The question is which of 12 crystals that contain sulfur has a Fermi velocity of 5.64 ×10⁵ m/s, within 0.20 ×10⁵ m/s. The Fermi velocity is calculated for one candidate at a time with PBEsol in Quantum ESPRESSO. Values of mean nearest-neighbour distance, known for each candidate from previous calculations, are summarised in the following table.

| candidate | structure | mean nearest-neighbour distance (Å) |
|---|---|---|
| CuS | rock salt | 2.4002 |
| GaAuSO | P3m1 | 2.1584 |
| Zr2SN | R-3m | 2.3639 |
| Ga2TeS | P4/mmm | 2.7669 |
| NaVS2 | R-3m | 2.5202 |
| LiNiSO | R3m | 2.0540 |
| SnS | NiAs type | 2.8848 |
| ZrSnS2 | R-3m | 2.7240 |
| NbS | zinc blende | 2.3557 |
| TaS | NiAs type | 2.4954 |
| LiNiSeS | P3m1 | 2.3845 |
| ZrTiS2 | P4mm | 2.5282 |

For crystals that contain sulfur, earlier results indicate that the Fermi velocity is mostly higher when the mean nearest-neighbour distance is larger. This trend was applied when selecting candidates.

A first calculation for LiNiSO yields 2.74 ×10⁵ m/s. Too low a value is found, so the search moves to a larger mean nearest-neighbour distance. For NbS, with 2.3557 Å, 3.96 ×10⁵ m/s is obtained. The linear estimate from the last two results is a mean nearest-neighbour distance of about 2.7712 Å. The remaining candidate nearest to that is Ga2TeS, at 2.7669 Å, and it gave 9.02 ×10⁵ m/s. Fitting a straight line to the last two results gives a mean nearest-neighbour distance of about 2.4922 Å. So TaS is next, at 2.4954 Å. Its result is 5.94 ×10⁵ m/s. Since the value is too high, a smaller mean nearest-neighbour distance is looked for. CuS (2.4002 Å) is chosen and gives 7.89 ×10⁵ m/s. The result for CuS moved away from the target, against the rule of thumb, so the mean nearest-neighbour distance is not all that counts. The search is continued. With the result above the target, Zr2SN is calculated next, as its mean nearest-neighbour distance of 2.3639 Å is smaller. This yields 5.67 ×10⁵ m/s. Zr2SN meets the target with 5.67 ×10⁵ m/s, after six runs.